Finding a crystal with a target elastic constant C12 among crystals that contain silver

We search 10 crystals that contain silver for an elastic constant C12 of 92 GPa, within 6 GPa, and calculate the elastic constant C12 for one candidate at a time with PBEsol in the unnamed code.

Each candidate's formation energy is known from earlier calculations. The values are as follows.

| candidate | structure | formation energy (eV/atom) |
|---|---|---|
| Al2CuAgS4 | I-42m | -0.7759 |
| SrNiAgAs2 | I-4m2 | -0.4881 |
| MgAg2 | cubic Laves | -0.1009 |
| GaAgPtRu | F-43m | 0.0090 |
| AgPt7 | Fm-3m | -0.0038 |
| TiGa2Ag | P4/mmm | -0.3342 |
| Al3Co2Ag | P4/mmm | -0.4390 |
| Ag6TeO6 | R-3 | -0.3726 |
| CdAg2GeTe4 | I-42m | -0.1083 |
| Na3AgO2 | R-3m | -0.8474 |

Earlier results for crystals that contain silver show that those with a higher formation energy mostly have a higher elastic constant C12. I use this to guide the choice.

The search opens with GaAgPtRu, which gives 192 GPa. To bring the result down, we look for a crystal with a lower formation energy. SrNiAgAs2, at -0.4881 eV/atom, gives 52 GPa. We fit a straight line to the last two results and obtain a formation energy of about -0.3461 eV/atom for the target. The closest remaining candidate, TiGa2Ag with -0.3342 eV/atom, gives 88 GPa. That is close enough to 92 GPa, and the search ends with this crystal.